For Ca (fcc), the goal is a longitudinal speed of sound of 4.213 km/s, with a tolerance of 0.100 km/s. The setting to vary is the share of Ca replaced by Pb, and each run is a PET-OMAD-S calculation in UPET 0.3.1. The available runs cover 0, 50, 75 and 100 % and nothing in between.

The search opens at 75 %, where the result is 2.524 km/s. This falls short of the target, but with only one result the direction is unclear. A second run at 0 % gives 4.186 km/s. This is within tolerance, so 0 % is the answer, giving 4.186 km/s after two runs.